We want the thickness of a film with (110) faces at which GaP (zinc blende) has an electron affinity of 4.306 eV. A deviation of up to 0.008 eV is acceptable. The calculations use PBEsol in Quantum ESPRESSO. Only the settings 3.8, 7.7, 11.5 and 15.4 Å are open to us.

First run: at 11.5 Å, the result is 4.284 eV. We are below the target. To learn the direction, a second run is needed. At 3.8 Å it gives 3.812 eV. The last step made things worse. Going to 15.4 Å instead, on the other side, gives 4.303 eV. This falls within the tolerance. No further runs are needed.